Using GPAW with r2SCAN, we calculate the density of 15 crystals that contain silver one at a time, until one reaches 3.422 g/cm³ within 0.300 g/cm³.

Known values of mean atomic mass for all candidates:

```json
[
  {"candidate": "K2AgF4", "structure": "I4/mmm", "mean atomic mass (u)": 37},
  {"candidate": "CoAgO2", "structure": "R-3m", "mean atomic mass (u)": 50},
  {"candidate": "LiAg2Ge", "structure": "Heusler", "mean atomic mass (u)": 74},
  {"candidate": "AgInTe2", "structure": "I-42d", "mean atomic mass (u)": 119},
  {"candidate": "InAg2", "structure": "P6_3/mmc", "mean atomic mass (u)": 110},
  {"candidate": "Zr4Ag4Si5Ge3", "structure": "I-42m", "mean atomic mass (u)": 72},
  {"candidate": "InAgSe2", "structure": "P-4m2", "mean atomic mass (u)": 95},
  {"candidate": "LiAg", "structure": "CsCl type", "mean atomic mass (u)": 57},
  {"candidate": "InAgSe2", "structure": "P3m1", "mean atomic mass (u)": 95},
  {"candidate": "CdAg2Au", "structure": "Heusler", "mean atomic mass (u)": 131},
  {"candidate": "AgW", "structure": "Pmma", "mean atomic mass (u)": 146},
  {"candidate": "AgSbTeSe", "structure": "I-4m2", "mean atomic mass (u)": 109},
  {"candidate": "Cs2NaAgF6", "structure": "Fm-3m", "mean atomic mass (u)": 51},
  {"candidate": "AgBr", "structure": "Cmcm", "mean atomic mass (u)": 94},
  {"candidate": "Ga2AgAsSe2", "structure": "I-4m2", "mean atomic mass (u)": 80}
]
```

The choice is guided by earlier results for crystals that contain silver: where the mean atomic mass is higher, the density is mostly higher as well.

For LiAg, the first candidate, the result is 6.098 g/cm³. Above target, so we choose a lower mean atomic mass. K2AgF4 (37 u) gives 3.554 g/cm³. With this result, the crystal that was looked for is found after two runs.